The biaxial strain in the (110) plane at which Si (diamond) reaches a target minimum optical phonon frequency

For Si (diamond), we search for the biaxial strain in the (110) plane that gives a minimum optical phonon frequency of 502.9 cm⁻¹ within 2.0 cm⁻¹. The calculations use r2SCAN in VASP. Calculations are possible at -3, -1.5, +1.5 and +3 % and at no intermediate or further settings.

The first run, at −3 %, gives 533.5 cm⁻¹. A first result above the target at the outermost setting leaves only one direction open. The search therefore turns to −1.5 % and finds 526.1 cm⁻¹. From a linear estimate through the last two runs, the target lies at about +3.2 %. The closest setting we can use is +3 %, which gives 483.8 cm⁻¹. A straight line through the two latest results crosses the target near +1.0 %. We therefore calculate at +1.5 %, the nearest setting, and get 501.6 cm⁻¹. This lies within the tolerance of the target, so the search ends.